**Tuning the mean nearest-neighbour distance of NaGaTe2 (I4/mcm) by thickness of a film with (101) faces**

This search looks for the thickness of a film with (101) faces at which NaGaTe2 (I4/mcm) has a mean nearest-neighbour distance of 2.7272 Å, within 0.0020 Å. Each run uses PBEsol in GPAW. Runs are available only at 7.8, 10.4, 13 and 15.5 Å.

At 10.4 Å, the first run gives 2.7441 Å.

The value exceeds the target. With only one run the direction is unclear. At 7.8 Å, the second run gives 2.7259 Å.

This meets the target. At 7.8 Å, the value is 2.7259 Å.